## Searching crystals of space group R-3 for a given density of states near the Fermi level

Which of these 8 crystals of space group R-3 has a density of states near the Fermi level of 0.650 states/eV per atom, within 0.020 states/eV per atom? Each candidate is calculated in turn, with LDA in VASP. Below is the mean nearest-neighbour distance for each candidate, taken from earlier calculations.

| candidate | mean nearest-neighbour distance (Å) |
|---|---|
| MnAuC2O6 | 1.4689 |
| TiSn2Se6 | 2.5867 |
| AuRuC2O6 | 1.4713 |
| VAuC2O6 | 1.4693 |
| CuSnO3 | 2.0180 |
| ZnGeH6 | 1.6973 |
| MgGeSe3 | 2.5485 |
| FeCoC2O6 | 1.4418 |

Earlier data on crystals of space group R-3 help here. Those with a larger mean nearest-neighbour distance tend to have a lower density of states near the Fermi level. So the mean nearest-neighbour distance points to the next candidate. The search begins with MgGeSe3, whose density of states near the Fermi level is 0.101 states/eV per atom. The last result is too low. So a crystal with a smaller mean nearest-neighbour distance is next: MnAuC2O6, with 1.4689 Å. It gives 0.402 states/eV per atom. Since the result is too low, the next candidate has a smaller mean nearest-neighbour distance. This is FeCoC2O6, with 1.4418 Å. Its result: 0.866 states/eV per atom. Summary of the search. Expected range of the mean nearest-neighbour distance: 1.4418 Å to 1.4689 Å. Untried candidates in that range: none. Closest result: FeCoC2O6, with 0.866 states/eV per atom. The search ends without finding the wanted crystal.